### Biaxial strain in the (11-20) plane as a control on the strain normal to the plane of In2SbAs (R3m)

The task is to find the biaxial strain in the (11-20) plane at which the strain normal to the plane of In2SbAs (R3m) reaches -0.6 %, within 0.1 %, using PBEsol calculations in VASP. Runs are possible at -1.6, -0.8, +0.8 and +1.6 % only, so the answer has to be one of these settings.

At -1.6 %, the first run yields 1.3 %.
It is known that a crystal that is stretched in a plane usually gets thinner across it. With the current value too high, this points to +0.8 %, and the result there is -0.6 %.
With this value inside the tolerance, the search stops after two runs.